Which of 9 films that contain indium has an ionisation energy of 4.895 eV, within 0.060 eV? Candidates are calculated one at a time with rSCAN using VASP. Before these calculations, all structures had been relaxed with PBEsol. The table below lists the band gap of each candidate. These values come from earlier calculations.

<table>
<tr><th>candidate</th><th>crystal structure</th><th>film</th><th>band gap (eV)</th></tr>
<tr><td>In2CS(11-20)</td><td>P3m1</td><td>3.8 Å</td><td>1.307</td></tr>
<tr><td>Ga3In2P5(11-20)</td><td>R3m</td><td>5.9 Å</td><td>0.713</td></tr>
<tr><td>GaInN2(11-20)</td><td>–</td><td>8 Å, In at the surface</td><td>1.031</td></tr>
<tr><td>Sc2AlIn3N6(010)</td><td>–</td><td>10 Å, N at the surface</td><td>0.640</td></tr>
<tr><td>ScInN2(110)</td><td>P4/mmm</td><td>4.6 Å</td><td>0.302</td></tr>
<tr><td>Sc2Ga5In3N10(11-20)</td><td>–</td><td>8 Å, Sc at the surface</td><td>1.714</td></tr>
<tr><td>CsInTe3(010)</td><td>P2_1/c</td><td>19.9 Å</td><td>1.385</td></tr>
<tr><td>InTlTe2(101)</td><td>I4/mcm</td><td>10.8 Å</td><td>0.783</td></tr>
<tr><td>In2S3(0001)</td><td>R-3c</td><td>8.8 Å</td><td>2.187</td></tr>
</table>

The choice of candidate relies on earlier results for films that contain indium. In those results, the ionisation energy is mostly higher where the band gap is larger.

The search starts with ScInN2(110). The result is 3.946 eV. The value is too low. The next crystal, InTlTe2(101), has a larger band gap of 0.783 eV. The result is 4.880 eV. This crystal is the one that was searched for.